## Search for a chosen band gap among crystals that contain scandium

The search looks among 10 crystals that contain scandium for one with a band gap of 1.1 eV, within 0.1 eV. Each candidate is calculated in turn with PBEsol in CP2K 2026.2.

The mean atomic mass is already available for each candidate. It is shown in the table.

| candidate | structure | mean atomic mass (u) |
|---|---|---|
| ScAl2GaO6 | P-3m1 | 26.5 |
| Sc2GeTe2Se2 | R-3m | 82.2 |
| ScAl3N4 | P3m1 | 22.7 |
| ScAlGa2O6 | Cm | 30.7 |
| Sc3Ni2Pt | P-3m1 | 74.6 |
| ScGaN2 | Pmc2_1 | 35.7 |
| ScTaP2 | P3m1 | 72.0 |
| KLaScTaO6 | P4mm | 50.0 |
| ScB3N4 | P-43m | 16.7 |
| YScInN3 | Imm2 | 48.5 |

In crystals that contain scandium, the mean atomic mass and the band gap mostly move in opposite directions, as earlier results show. Those with a higher mean atomic mass thus tend to have a smaller band gap. This guided the search.

1. The search begins with ScB3N4, which gives 2.8 eV.
2. This lies above the target. A higher mean atomic mass is needed. YScInN3 has 48.5 u and gives 1.1 eV.

This crystal is the one sought. The search needed two runs in total.